### Finding the biaxial strain in the (001) plane that gives ScH2 (fluorite) a chosen maximum zone-centre phonon frequency without LO shift

This section searches for the biaxial strain in the (001) plane that gives ScH2 (fluorite) a maximum zone-centre phonon frequency without LO shift of 1203.4 cm⁻¹, within 1.0 cm⁻¹, using PBEsol in SIESTA 5.4.2. Runs are limited to 0, +1, +2 and +3 %, and no other setting can be chosen.

A first run at 0 % yields 1211.7 cm⁻¹. With the first result too high and the first setting already at the edge of the range, there is only one direction left to search. Running +2 % next gives 1194.3 cm⁻¹.

A straight line through the last two runs reaches the target at about +1.0 %. The nearest setting available is +1 %, which gives 1203.4 cm⁻¹. This meets the target within the tolerance, and the search is complete after three runs.